Which of the crystals of the CsCl type has the wanted density

Among 12 crystals of the CsCl type, we look for one with a density of 8.1 g/cm³, within 0.3 g/cm³. The density is calculated for one candidate at a time with PBE in VASP 6.6.1. The following table shows the mean atomic mass of each candidate, a property available before the search begins.

```
candidate,mean atomic mass (u)
InRh,109
FeCo,57
RuBi,155
ScPt,120
HgH,101
CsZn,99
GaF,44
SrB,49
BaS,85
CoCl,47
TmO,92
TiAl,37
```

In earlier results for crystals of the CsCl type, the mean atomic mass and the density have mostly risen together, so that a higher mean atomic mass meant a higher density. The search follows this trend.

We start with SrB. Its density is 3.8 g/cm³.

The last result lies below the target, which calls for a higher mean atomic mass. The candidate TmO, at 92 u, yields 12.5 g/cm³.

A linear estimate from the two latest results suggests a mean atomic mass of roughly 70 u. Among those not yet tried, FeCo is nearest, with 57 u. Its result is 8.3 g/cm³.

This result is within the tolerance, and so this crystal is the answer to the search.